### Matching a required maximum zone-centre phonon frequency without LO shift among crystals that contain lithium

The task is to find, among 15 crystals that contain lithium, one with a maximum zone-centre phonon frequency without LO shift of 557.72 cm⁻¹ within 20.00 cm⁻¹. Candidates are calculated one by one with PBEsol in the unnamed code.

Earlier calculations give the volume per atom of each candidate:

| candidate | structure | volume per atom (Å³) |
|---|---|---|
| LiGa3As2Se2 | P-4m2 | 22.786 |
| LiTa2AgSe6 | R3 | 21.824 |
| CaLiPb | P-6m2 | 25.061 |
| LiTaF3 | P6_3/mmc | 17.112 |
| LiAl2AgTe4 | I-4 | 29.576 |
| LiAsSe2 | R-3m | 19.901 |
| LiAlO2 | R-3m | 8.042 |
| LiGePb | P6_3/mmc | 22.031 |
| Li3PO4 | Pmn2_1 | 9.645 |
| LiTaCu2Se4 | P-42m | 24.146 |
| LiPbN | P4_2/mmc | 16.564 |
| NaLiAl2O4 | C222_1 | 11.582 |
| LiScAuSn | F-43m | 18.095 |
| Li5TiAs2N | P4/mmm | 13.393 |
| LiGaSe2 | I-42d | 23.005 |

For crystals that contain lithium, earlier results link a larger volume per atom to a lower maximum zone-centre phonon frequency without LO shift in most cases. The choice of the next candidate follows this trend.

First comes LiTaCu2Se4. Its maximum zone-centre phonon frequency without LO shift is 393.31 cm⁻¹. To raise the result, a crystal with a smaller volume per atom is taken: LiAsSe2 (19.901 Å³). Its result is 277.80 cm⁻¹. The rule of thumb fails for LiAsSe2, whose result moved away from the target. The volume per atom does not settle the matter alone. Since the value lies below the target, Li5TiAs2N is chosen next for its smaller volume per atom of 13.393 Å³. It yields 659.59 cm⁻¹. Drawing a straight line through the last two results gives a volume per atom of about 15.129 Å³. LiPbN, with 16.564 Å³, lies nearest and yields 752.31 cm⁻¹. The result for LiPbN moved away from the target, against the rule of thumb, so the volume per atom is not all that counts. Since the value lies above the target, LiScAuSn is chosen next for its larger volume per atom of 18.095 Å³. It yields 340.38 cm⁻¹. A straight line through the last two results puts the target at a volume per atom of about 17.287 Å³. Of the crystals left, LiTaF3 comes nearest (17.112 Å³) and gives 560.90 cm⁻¹. The result lies within the tolerance, so this crystal is the one sought. The search took six runs.